Exercise: the biaxial strain in the (001) plane that gives Si5GeN8 (I-4) a chosen band gap

Exercise: at which biaxial strain in the (001) plane does the band gap of Si5GeN8 (I-4) reach 3.448 eV, within 0.020 eV? Calculations with PBE in VASP answer this. The search is restricted to -3, -1.5, 0, +1.5 and +3 %, since no other settings can be run.

We begin at 0 % and obtain 3.558 eV.

One run above the target fixes no direction, so a second is made at -3 %, giving 3.697 eV.

The last two runs, joined by a straight line, meet the target at about +2.4 %. At +3 %, the nearest setting, the result is 3.328 eV.

Drawing a straight line through the last two points puts the target near +1.0 %. We run the nearest setting, +1.5 %, and get 3.454 eV.

Within tolerance at +1.5 %, with 3.454 eV. Total: four runs.